Using tblite with GFN1-xTB, I determine which of 10 crystals of space group R3m that contain tin has a shear modulus of 28.80 GPa, to within 0.50 GPa, by calculating one candidate after another.

For each candidate the mean nearest-neighbour distance is available from earlier calculations and is listed here.

| candidate | mean nearest-neighbour distance (Å) |
|---|---|
| Si3Sn | 2.437 |
| Si2Ge5Sn3 | 2.518 |
| Si3Ge3SnC | 2.207 |
| Si6SnC | 2.198 |
| Si3Ge6Sn5 | 2.521 |
| Ge4Sn5C | 2.449 |
| Si7GeSn2 | 2.438 |
| Si3Ge4Sn2C | 2.395 |
| Si9Sn | 2.426 |
| Si3Sn7 | 2.628 |

I guide the choice by a trend seen in earlier results for crystals of space group R3m that contain tin: those with a larger mean nearest-neighbour distance mostly have a lower shear modulus. I begin with Si2Ge5Sn3 and obtain a shear modulus of 24.81 GPa. The value is below the target. I move to Si7GeSn2, whose mean nearest-neighbour distance is smaller (2.438 Å), and obtain 28.84 GPa. This crystal is the one I was looking for, so the search ends here.